We have been working through 10 crystals that contain molybdenum to find one with a volume per atom of 18.923 Å³, within 0.400 Å³, by calculating the volume per atom of each candidate in turn with r2SCAN+D3(BJ) in VASP. Below, each candidate appears with its mean atomic mass, which was available from the outset.

```
candidate,structure,mean atomic mass (u)
Mo3SnS8,P-6m2,55.25
CdMoTeO6,P-42_1m,47.99
MoO2,P-3m1,42.65
Mo4TeSe4S3,Cm,76.96
MoTeSe,P-3m1,100.84
WMo3Te7S,Pm,116.41
NbMo3SeS7,Pm,57.01
TaMoS4,C2/m,67.52
VMo3Se8,Pmm2,80.88
TaNbMo2S8,Pm,60.19
```

For crystals that contain molybdenum, previous results indicate that the volume per atom tends to be larger where the mean atomic mass is higher, and the choice of the next candidate followed this trend.

We began with Mo4TeSe4S3 and obtained a volume per atom of 20.090 Å³. Since the value lay above the target, the next candidate was TaMoS4, which has a lower mean atomic mass of 67.52 u, and its calculation returned 18.677 Å³. The search therefore stopped with this crystal as the one being looked for.